## Search over pressure for a target lattice parameter c of In5Sb2As2P (R3m)

We look for the pressure that brings the lattice parameter c of In5Sb2As2P (R3m) to 54.185 Å, to within 0.030 Å, with PBE+D3(BJ) calculations run in CP2K. Calculations are limited to the settings 0, 0.5, 1 and 2 GPa.

The first run, at 0 GPa, gives 54.349 Å.

The current result is too high. Because pressure usually shortens the lattice parameters, the step goes to 1 GPa. It gives 54.010 Å.

A straight line through the last two results points to roughly 0.48 GPa. We take 0.5 GPa, the nearest setting available, and get 54.175 Å.

That meets the target 54.185 Å within the tolerance. Search complete after three runs.

Table of the runs described above, in the order made:

```
pressure (GPa)	c (Å)
0	54.349
1	54.010
0.5	54.175
```